### Search among crystals that contain tungsten for a given mean nearest-neighbour distance

Sought: a crystal, out of 9 crystals that contain tungsten, whose mean nearest-neighbour distance is within 0.0400 Å of 1.8312 Å. Method: PBE. Program: the unnamed code. One candidate per run.

For all candidates the mean atomic mass is available in advance, as listed below.

```
candidate        mean atomic mass (u)
YbWSnO6 (P4mm)                  63.51
RuWO4 (P-42_1m)                 58.15
TiCo2WO8 (Amm2)                 39.80
Ta2WCN2 (Pm)                    97.63
ZrGa2WO8 (Amm2)                 45.21
W2MoSi6 (Fmmm)                  70.24
Zr3W3Bi2 (R32)                 155.39
CsNbWO6 (Imma)                  56.18
Ti2V2WMo (C2/m)                 79.57
```

For crystals that contain tungsten, earlier results indicate that the mean nearest-neighbour distance is mostly larger when the mean atomic mass is higher. This is used to select candidates. Run 1: Ti2V2WMo, mean nearest-neighbour distance 2.6940 Å. The value is above the target. The next candidate, TiCo2WO8, has a lower mean atomic mass (39.80 u) and gives 1.8024 Å. The target of 1.8312 Å is met by TiCo2WO8, at 1.8024 Å. Total: two runs.